Search over strain along the line at right angles to a shortest lattice vector under uniaxial stress for a set film height of LuNbS6 (single layer)

The question is which strain along the line at right angles to a shortest lattice vector under uniaxial stress brings the film height of LuNbS6 (single layer) to 6.100 Å, within 0.004 Å. Calculations with PBEsol in GPAW 26.7.0 answer it. The set of possible settings is limited to -1.5, 0, +1.5 and +3 %.

First setting: −1.5 %. Result: 6.160 Å. The first setting lay at the edge of the range. The resulting value was too high. The search could only continue in one direction. It continued with 0 %. The value there is 6.131 Å.

Fitting a straight line to the last two points puts the target at about +1.6 %. The run at +1.5 %, the nearest option, gives 6.102 Å. This meets the target of 6.100 Å within the tolerance. The search stops after three runs.